### The biaxial strain in the (0001) plane at which Hf3Se2S4 (P-3m1) reaches a target density

The question here is which biaxial strain in the (0001) plane sets the density of Hf3Se2S4 (P-3m1) to 6.739 g/cm³, within 0.007 g/cm³, and we answer it with SevenNet-0+D3(BJ) calculations in SevenNet. Calculations are possible at 0, +0.5, +1 and +1.5 % and at no intermediate or further settings.

The search begins at +1.5 %, where the result is 6.694 g/cm³.

The current result is too low. It is known that stretching a crystal usually lowers its density. The search accordingly steps to +1 %, where the value becomes 6.738 g/cm³.

This lies within the tolerance of the target, so the search ends.